### A target electron affinity among films with (001) faces

This section looks for a crystal among 10 films with (001) faces whose electron affinity is 3.937 eV, give or take 0.100 eV. Candidates are calculated one by one with r2SCAN in VASP. We used crystal structures relaxed earlier with PBEsol.

For reference, the following table lists the band gap of each candidate, taken from earlier calculations.

| candidate | crystal structure | film | band gap (eV) |
|---|---|---|---|
| HfO2(001) | rutile | 11.2 Å | 4.068 |
| TiO2(001) | rutile | 5.9 Å | 3.099 |
| CaTe(001) | rock salt | 12.6 Å | 2.063 |
| ZrHfO4(001) | P2_1 | 10.5 Å | 2.693 |
| Na2S(001) | Pnma | 16.6 Å | 2.490 |
| KCl(001) | rock salt | 12.5 Å | 5.813 |
| AgCl(001) | rock salt | 10.9 Å | 1.603 |
| RbFeS2(001) | C2/c | 9.5 Å | 0.186 |
| Ge3Sn(001) | C2/m | 14.3 Å, H-capped | 0.246 |
| RuSe2(001) | Pa-3 | 11.9 Å | 0.621 |

Looking at earlier results for films with (001) faces, a larger band gap usually comes with a smaller electron affinity. The search makes use of this.

The first candidate is ZrHfO4(001), with an electron affinity of 1.193 eV. With the result below the target, we try RbFeS2(001), whose band gap of 0.186 eV is smaller. Its result is 4.589 eV. From a linear estimate based on the last two results, the target lies at a band gap of about 0.667 eV. Among those left, RuSe2(001) is nearest (0.621 eV) and gives 4.523 eV. With the result above the target, we try AgCl(001), whose band gap of 1.603 eV is larger. Its result is 4.001 eV. It therefore matches the target of 3.937 eV, and the search is complete.